A search among crystals that contain nickel for a chosen maximum atomic spin moment

The task here is to find, among 12 crystals that contain nickel, a crystal whose maximum atomic spin moment is 3.24 μB within 0.10 μB. Each candidate is calculated in turn with r2SCAN in VASP 6.6.1. Before these calculations, the structures were relaxed with a different method, PBEsol. As a starting point, earlier calculations supply the density of states near the Fermi level of each candidate, summarised below.

| candidate | structure | DOS within 0.2 eV of the Fermi level (states/eV per atom) |
|---|---|---|
| NiCu | P4/nmm | 0.80 |
| MnNi2Sb | Heusler | 0.48 |
| Fe2CoNi | Heusler | 1.25 |
| MnFeCo2Ni4 | P-4m2 | 0.66 |
| FeCo3Ni3Pt | P4mm | 0.80 |
| FeNi | Pmm2 | 0.66 |
| CoNiPt | I4mm | 0.81 |
| Mn3Ni2AgP3 | Amm2 | 0.66 |
| MnFeNi2 | Pmmm | 0.62 |
| NiCuIr | P3m1 | 0.78 |
| FeNi6Sb | P4/mmm | 0.67 |
| MnNiPt | P3m1 | 0.53 |

The search is guided by a trend seen in earlier results for crystals that contain nickel, namely that those with a higher density of states near the Fermi level mostly have a smaller maximum atomic spin moment. For MnNiPt, the first candidate, the calculation yields 3.79 μB. This is too high, so the next candidate should have a higher density of states near the Fermi level. We take MnFeNi2, with a density of states near the Fermi level of 0.62 states/eV per atom, and obtain 3.47 μB. From a straight line through the two latest results, the target should be near a density of states near the Fermi level of 0.68 states/eV per atom. The nearest candidate left is FeNi6Sb, at 0.67 states/eV per atom, with a result of 3.21 μB. Since the result falls within the tolerance, the search ends with this crystal.